The aim here is to find the strain along [11-20] under uniaxial stress that gives GaAs (wurtzite) a mean nearest-neighbour distance of 2.437 Å, within 0.001 Å. I ran the calculations with PET-MAD-S 1.6 in UPET 0.3.1. Runs can be done at -2.25, -1.5, -0.75 and 0 % and at no other setting.

The first run, at 0 %, gave 2.455 Å. The value so far is too high. Since stretching a crystal usually moves its atoms apart, I moved to -0.75 %, which gave 2.450 Å. Following a straight line through the last two runs leads to about -2.70 %. The nearest available setting, -2.25 %, gave 2.437 Å. Since this lies within the tolerance, no further runs were needed. The search took three runs in total.